## Search over share of Be replaced by Mg for the target density of BeTe (zinc blende)

At which share of Be replaced by Mg does the density of BeTe (zinc blende) come to 5.141 g/cm³, within 0.070 g/cm³? Calculations with PBEsol in Quantum ESPRESSO answer this. The accessible settings are limited to 0, 25, 75 and 100 %.

Starting at 25 %, the calculation gives 4.716 g/cm³. Since the result falls short of the target and a single point gives no direction, a probe at 75 % follows. It returns 4.068 g/cm³. Reversing direction, the run at 0 % gives 5.147 g/cm³. This satisfies the tolerance, so no further runs are needed. Total: three runs. For reference, interpolating between runs gives about 0.3 % for exactly 5.141 g/cm³.